The question here is at which isotropic strain the minimum direct gap of MgI2 (CdI2 type) reaches 3.67 eV, to within 0.02 eV. We answer it with PBE+D3(BJ) calculations in the unnamed code. The set of possible runs is fixed: -2.5, -2, -1.5, -1, -0.5, 0, +0.5, +1, +1.5, +2.5 and +3 %.

Starting at 0 %, the result is 3.76 eV. Too high, then, and with one run there is no telling which direction helps. A run at -2 % follows and yields 3.92 eV. On a straight line through the two most recent points, the target would be met at about +1.12 %. The closest available setting, +1 %, gives 3.68 eV. This meets the target of 3.67 eV within the tolerance, so no further runs are needed.